The target is a maximum zone-centre phonon frequency without LO shift of 420.9 cm⁻¹, within 30.0 cm⁻¹. There are 14 crystals of three elements to choose from. Candidates are calculated one by one, using PET-OMat-S in UPET. The mean atomic mass is already available for all candidates. The table gives it.

| candidate | structure | mean atomic mass (u) |
|---|---|---|
| Na2NiAs2 | Cmcm | 50.90 |
| AlCoNi | P3m1 | 48.20 |
| GdInPb | P6_3/mmc | 159.76 |
| Si3PbC4 | P3m1 | 42.44 |
| In4NiAu | P4/mmm | 119.16 |
| ZrWO5 | Pmm2 | 50.72 |
| NiAg2Sn | P4/nmm | 98.29 |
| Fe2Ni3Pd3 | Pm | 75.88 |
| Ga2InSb3 | P6_3mc | 103.26 |
| FeNi5Pt2 | P4/mmm | 92.43 |
| TiTaSi2 | Pmm2 | 71.25 |
| Nb4GeC3 | P-43m | 60.04 |
| KNaGe7 | P3m1 | 63.39 |
| Fe3Co4Pt | P4/mmm | 74.79 |

The choice is guided by earlier results. In crystals of three elements, the mean atomic mass and the maximum zone-centre phonon frequency without LO shift mostly move in opposite directions. A higher mean atomic mass points to a lower maximum zone-centre phonon frequency without LO shift.

Start with Fe3Co4Pt. The calculation gives 292.4 cm⁻¹. That is too low. So the next crystal should have a lower mean atomic mass. The choice is Nb4GeC3, with a mean atomic mass of 60.04 u. It gives 600.9 cm⁻¹. A linear estimate points to a mean atomic mass of roughly 68.65 u. Of the remaining crystals, TiTaSi2 is closest, with 71.25 u. The calculation gives 408.4 cm⁻¹. This crystal meets the target of 420.9 cm⁻¹. The search is complete.